The task is to locate the biaxial strain in the (001) plane at which La3Ni4Si4 (Immm) reaches a volume per atom of 18.358 Å³, with a tolerance of 0.020 Å³. Calculations were done with PET-MAD-S 1.6 in UPET 0.3.1. Runs are available only at -1, -0.5, 0, +0.5 and +1 %.

The first run, at 0 %, gives 18.447 Å³.

The value so far is too high. Since stretching a crystal usually gives it more volume, the next run moves to -0.5 %, which gives 18.349 Å³.

This lies within tolerance of the target of 18.358 Å³, and the search ends after two runs.